What strain along [0001] under uniaxial stress brings MnCoS2 (R-3m) to the wanted volume per atom

The task is to find the strain along [0001] under uniaxial stress at which MnCoS2 (R-3m) has a volume per atom of 14.025 Å³, to within 0.008 Å³. The volume per atom is calculated with CHGNet 0.3.0 in the chgnet package. We are restricted to runs at -2, -1, 0, +1 and +2 %.

At −1 %, the first calculation gives 14.072 Å³. The value so far is too high. Since stretching a crystal usually gives it more volume, the next setting to try is −2 %, which gives 14.021 Å³. This meets the target of 14.025 Å³ within the tolerance, and the search ends. Interpolated between the runs, the value would equal 14.025 Å³ at about −1.92 %.